At which strain along [1-100] under uniaxial stress does the volume per atom of LaRu3SiSb (P-6m2) reach 18.190 Å³, within 0.009 Å³? PBEsol calculations in VASP 6.6.1 answer this. Calculations are limited to the settings -0.8, 0, +0.8 and +1.6 %.

The first run, at 0 %, gives 18.064 Å³.

So far the result is too low, and stretching a crystal usually gives it more volume. The search therefore moves to +0.8 % and obtains 18.124 Å³.

The linear estimate from the last two runs is about +1.68 %, so the next run is at +1.6 %, the closest available setting: 18.184 Å³.

The result is close enough to 18.190 Å³, and the search ends here.